### Which biaxial strain in the (001) plane brings the band gap of Si2GeN4 (Imma) to a set value

For Si2GeN4 (Imma), the band gap is to be brought to 1.875 eV, within 0.004 eV, by choosing the biaxial strain in the (001) plane. Calculations with PBE in CP2K at different settings settle the question. The calculations use crystal structures that had already been relaxed with another method, PBEsol. Here the available settings are -1.6, -0.8, 0, +0.8 and +1.6 %, and results exist for no others.

At 0 %, the first run gives a value of 1.912 eV. That lies above the target. To learn which way to move, we add a run at −1.6 %, which gives 1.959 eV. A linear estimate based on the last two runs gives about +1.26 %. The nearest possible setting, +1.6 %, yields 1.875 eV. With this result inside the tolerance, the search is finished.